Among 9 crystals of space group P-6m2 that contain ruthenium, the one sought has a mean nearest-neighbour distance of 2.556 Å, allowing 0.009 Å. Its mean nearest-neighbour distance is obtained candidate by candidate with PBE in VASP.

The mean atomic mass of each candidate is already known:

| candidate | mean atomic mass (u) |
|---|---|
| RhRu3 | 101.53 |
| Ru6WMo | 110.78 |
| Ru7Si4 | 74.53 |
| TiPdRu2Si2 | 68.77 |
| Co3Ag5Ru2 | 91.83 |
| HfRuN2 | 76.89 |
| PdRu4Si | 89.80 |
| Zn5Co3Ru2 | 70.58 |
| PdPtRu2Si2 | 93.30 |

Earlier results for crystals of space group P-6m2 that contain ruthenium show that those with a higher mean atomic mass mostly have a larger mean nearest-neighbour distance. This guides the choice among the candidates.

For RhRu3, the first candidate, the calculation gives 2.650 Å.

With the result too high, PdRu4Si is chosen for its lower mean atomic mass of 89.80 u. It returns 2.521 Å.

The last two points, taken on a straight line, suggest a mean atomic mass of about 92.98 u. The best remaining match is PdPtRu2Si2, with 93.30 u, and its result is 2.526 Å.

Results so far, together with the search rule, put the mean atomic mass of the sought crystal between 93.30 u and 101.53 u. Among the untried candidates, none lies in this range, so the search stops here after three runs. The closest value, 2.526 Å, was that of PdPtRu2Si2.